Setting the band gap of InSe (single layer) by adjusting the biaxial strain in its plane

The question here is at which biaxial strain in its plane the band gap of InSe (single layer) reaches 1.868 eV, to within 0.020 eV. We answer it with r2SCAN+D4 calculations in VASP. Any answer must be taken from the settings that can actually be run, which are -0.5, 0, +0.5 and +1 %.

At +1 %, the first value obtained is 1.828 eV. The first run used the setting at one end of the range, and its value came out too low. That leaves only the settings on one side, so 0 % is tried next. It gives 2.017 eV. The target lies between the results at 0 % and +1 %, so the next run is at +0.5 %, in between. It gives 1.922 eV. None of the available settings is within the tolerance. The target, 1.868 eV, falls between the results for +0.5 % and +1 %, and these two are neighbours. Of the two, +1 % is closer, with 1.828 eV. Drawing a straight line between the two results gives about +0.79 % for the target.

For reference, all runs are set out here in chronological order.

| strain (%) | band gap (eV) |
|---|---|
| 1 | 1.828 |
| 0 | 2.017 |
| 0.5 | 1.922 |